# HgS (zinc blende): the share of S replaced by Se that gives a chosen volume per atom

This section asks which share of S replaced by Se gives HgS (zinc blende) a volume per atom of 26.4 Å³, within 0.2 Å³, and answers it with PBEsol calculations in VASP. Calculations can be done at 0, 25, 50, 75 and 100 % and at no other setting.

The first value, obtained at 0 %, is 25.5 Å³.

A value that is too low at the outermost setting leaves a single direction open. The search therefore continues with 25 % and obtains 26.4 Å³.

The result lies close enough to 26.4 Å³, so the search stops after two runs.